Which of the crystals that contain tellurium has the wanted band gap

Using PW91 in GPAW, candidates among 12 crystals that contain tellurium are calculated one by one until one has a band gap within 0.100 eV of 1.765 eV. The crystal structures were relaxed beforehand with another method, r2SCAN.

The mean atomic mass of each candidate is already known:

```
candidate      structure  mean atomic mass (u)
TiTeH2O6             R-3                 27.35
Mg3Zn5Te8             Pm                 88.79
ZrTeH2O6             R-3                 31.68
Cd2PbTe2Se          Imm2                127.70
Hg4TeSeS2             Cm                134.13
Cd5HgTe6            C2/m                127.35
HfTeH2O6             R-3                 40.41
Zn2Cd3Te5           Imm2                110.60
Cd4TeSeS2             Cm                 90.04
Sn4Te2SeS             Pm                105.13
Zn4Cd2Te2SeS3         Cm                 76.39
Mg2PbTe2Se          Imm2                 98.33
```

For crystals that contain tellurium, earlier results suggest that a higher mean atomic mass mostly comes with a smaller band gap. The candidates are picked with this in mind. Candidate one, Cd2PbTe2Se, has a band gap of 0.996 eV. Since the value is too low, the search moves to a lower mean atomic mass. The choice is Mg2PbTe2Se (98.33 u), which gives 1.454 eV. The straight line through the last two points meets the target at a mean atomic mass near 78.39 u. The candidate closest to this is Zn4Cd2Te2SeS3 (76.39 u): 0.336 eV. The result for Zn4Cd2Te2SeS3 moved away from the target, against the rule of thumb, so mean atomic mass is not all that counts. The search continues. Since the value is too low, the search moves to a lower mean atomic mass. The choice is TiTeH2O6 (27.35 u), which gives 1.834 eV. The search therefore ends here, after four runs, with the crystal that reaches 1.765 eV.